The search covers 10 crystals that contain niobium and seeks a mean nearest-neighbour distance of 2.578 Å, within 0.030 Å, using PET-OMAD-S in UPET for one candidate after another.

The following table lists the mean atomic mass of each candidate, which is already known.

```
candidate,structure,mean atomic mass (u)
ZrHf2NbO8,Pmm2,56
Nb3N5,Cmcm,44
Zr2HfNbSi4,Pmmm,71
NbW2Si6,C222,70
Zr2Nb2MoN5,R3m,53
Li2Nb3TeS6,Amm2,51
NbMo2B6,R-3m,39
TiNbSi2Ge2,F222,57
NbWO5,I4mm,51
Nb3Tl,Pm-3n,121
```

In earlier results for crystals that contain niobium, the mean nearest-neighbour distance is mostly larger when the mean atomic mass is higher. The candidates are chosen with this in mind.

Zr2Nb2MoN5 comes first and gives 2.197 Å. Too low. A candidate with a higher mean atomic mass follows, namely Zr2HfNbSi4 at 71 u, and yields 2.669 Å. A straight line through the last two results reaches the target at a mean atomic mass near 68 u. Nearest among those left is NbW2Si6 (70 u), with a result of 2.550 Å. With this match, the search concludes after three runs.